# Search among crystals of three elements for a prescribed elastic constant C11

Which of 9 crystals of three elements has an elastic constant C11 of 42 GPa within 10 GPa? To answer this, the elastic constant C11 was calculated candidate by candidate using PET-MAD-S 1.6 in UPET 0.3.1.

For each candidate, the volume per atom is available from earlier calculations and is given in the following table.

```
candidate	volume per atom (Å³)
SrZrSb2 (R-3m)	30.3
CdPbTe2 (P3m1)	40.9
In2TeS (R-3m)	26.3
CaMg2Pb (P4/mmm)	27.8
Mg4AlIn3 (R-3m)	21.8
KTaO3 (cubic perovskite)	12.7
TaAlRu2 (Heusler)	14.5
AlGa5As6 (R3)	22.9
Cd4HgTe5 (P3m1)	35.3
```

The choice of candidates relied on earlier results for crystals of three elements, in which the elastic constant C11 is mostly lower where the volume per atom is larger.

1. For Cd4HgTe5, the first candidate, the calculated elastic constant C11 is 58 GPa.
2. To lower the result, a candidate with a larger volume per atom was selected: CdPbTe2, with 40.9 Å³. It gives 41 GPa.

With this result within the tolerance, the search is complete. It required two runs.